Search for a target formation energy among crystals that contain tantalum

From a set of 16 crystals that contain tantalum, a crystal with a formation energy of -0.46 eV/atom, within 0.10 eV/atom, is to be found. For this, PBE calculations in VASP 6.6.1 are carried out on one candidate after another.

The candidates are listed below together with their mean atomic mass, which is known in advance.

\begin{tabular}{lrr}
\hline
candidate & structure & mean atomic mass (u) \\
\hline
Ta3Ga2NiB & Fd-3m & 107.40 \\
Ta8C3N5 & Pmm2 & 97.10 \\
ZrTi2Ta2N5 & Immm & 61.89 \\
Li2ScTaRh4 & R-3m & 81.43 \\
Ca4TaNbAl2O12 & I4/mmm & 34.01 \\
TaNbSbPS2 & Pm & 81.78 \\
TaGeSn2O8 & I-42m & 51.58 \\
TaNb3Sb4 & Pmm2 & 118.34 \\
LaTiTaO6 & P312 & 51.52 \\
Ba3Mg2Ta3Sb10 & Amm2 & 123.39 \\
Ti2Ta2NbSi5 & R3m & 69.10 \\
LaTaO4 & I-4m2 & 63.98 \\
Ta4VC5 & I4/mmm & 83.48 \\
ZrHfTa2O8 & Pmmm & 63.30 \\
TaCuAgPt & Pmmm & 136.86 \\
Ta2VO6 & P-42\_1m & 56.54 \\
\hline
\end{tabular}

Earlier results for crystals that contain tantalum show that those with a higher mean atomic mass mostly have a higher formation energy. This guides the choice of candidates.

1. The first candidate is Ta2VO6, with a calculated formation energy of -2.65 eV/atom.
2. As the value is too low, a candidate with a higher mean atomic mass is selected, namely Ta3Ga2NiB, with 107.40 u. Its result is -0.47 eV/atom.

The crystal thus meets the target of -0.46 eV/atom, and the search concludes.